# HfTaNb2N4 (P2/m): adjusting the pressure to reach a given mean nearest-neighbour distance

We want to know the pressure for which the mean nearest-neighbour distance of HfTaNb2N4 (P2/m) comes to 2.178 Å within 0.001 Å. Calculations with PET-OMAD-S, carried out in UPET, will tell us. The set of possible settings is fixed: runs can be made at 0, 2.5, 5, 7.5 and 10 GPa, but not at any other value.

Our first run is at 7.5 GPa, and it comes out at 2.176 Å. Our current result is too low, and we know that pressure usually brings the atoms closer together. This tells us which side of the range to search, and the next run, with 2.5 GPa, gives 2.186 Å. The target now lies between the results at 2.5 GPa and 7.5 GPa, so we try 5 GPa, which lies between them. It gives 2.181 Å. Although the target of 2.178 Å lies between the results for 5 GPa and 7.5 GPa, which are neighbours among the available settings, neither result is close enough to count. The best we can report is 7.5 GPa, giving 2.176 Å. Interpolating linearly between the two results suggests that the target would be reached at about 6.5 GPa.